Finding the share of Si replaced by B at which Si9Ge (Cm) reaches a given lattice parameter a

Using PET-MAD-S 1.6 in UPET 0.3.1, we search for the share of Si replaced by B at which the lattice parameter a of Si9Ge (Cm) lies within 0.0200 Å of 12.6946 Å. Runs are available only at 0, 3.7, 5.56 and 11.11 %, and no intermediate settings may be used.

At 5.56 %, the starting point, the result is 12.6291 Å. This is too low, and a single run does not tell us which way to go, so we make a second run at 0 %. It gives 12.8142 Å.

From a linear estimate through the last two runs, the target should lie near 3.6 %. The closest setting on offer is 3.7 %, which gives 12.6933 Å. This is within the tolerance of the target, so the search ends here.